Here the task is to find, among 11 films that contain arsenic, a crystal whose work function is 2.2 eV, with a tolerance of 0.1 eV. Each candidate is calculated separately with r2SCAN, running the unnamed code. The table below lists the mean nearest-neighbour distance of every candidate, taken from earlier calculations.

| candidate | crystal structure | film | mean nearest-neighbour distance (Å) |
|---|---|---|---|
| GaNiPdAs(100) | Pmn2_1 | 3.5 Å | 2.298 |
| Bi2As(11-20) | – | 14 Å, As at the surface | 2.715 |
| CuGe2As3(010) | Cc | 11.9 Å | 2.361 |
| Ca3Ag3SbAs2(10-10) | P-62m | 12.5 Å | 2.794 |
| BaHfAs2(11-20) | R-3m | 6.0 Å | 2.788 |
| NbSiAs(100) | P4/nmm | 10.4 Å | 2.578 |
| FeAsSe(010) | P2_1/c | 8.7 Å | 2.285 |
| Sc2Ta2GaAs(110) | F222 | 6.8 Å | 2.701 |
| ScPd7As2(100) | I4/mmm | 6.0 Å | 2.533 |
| NiRhAs(001) | P4/nmm | 12.2 Å | 2.404 |
| ZrPd7As2(100) | I4/mmm | 8.1 Å | 2.548 |

Among films that contain arsenic, a larger mean nearest-neighbour distance has mostly gone with a smaller work function in earlier results, so I let that steer the search.

1. I start with NiRhAs(001), whose work function comes out at 4.4 eV.
2. That is too high, so I turn to a crystal with a larger mean nearest-neighbour distance: Ca3Ag3SbAs2(10-10), at 2.794 Å. It gives 2.2 eV.

That meets the target 2.2 eV within the tolerance, so the search ends with this crystal.